Calculations with PBEsol in the unnamed plane-wave code locate the strain along [11-20] under uniaxial stress that brings the volume per atom of MgZnSi2O6 (R3) to 8.82 Å³, within 0.01 Å³. Values exist only at -3.6, -2.4, -1.2 and 0 %, with no intermediate settings.

Initially, at 0 %, the value is 8.92 Å³. The value so far is too high. Since stretching a crystal usually gives it more volume, the next run uses -2.4 %, which gives 8.82 Å³. The target of 8.82 Å³ is thus met within the tolerance.